We search for the biaxial strain in the (111) plane that brings the in-plane stress of NbCr2 (cubic Laves) to 2.87 GPa, with a tolerance of 0.50 GPa. Each run uses PET-OMat-S in UPET. The choice of settings is limited to -2, -1, +1 and +2 %.

The search begins at -1 %, with a result of -2.75 GPa. So far the result is too low. We know that more stretching needs more tensile stress. This points to +2 % as the next setting, which gives 5.20 GPa. From the last two runs, a linear estimate gives roughly +1.1 %. The nearest setting is +1 %, with a result of 2.58 GPa. This meets the target of 2.87 GPa within the tolerance, and the search stops.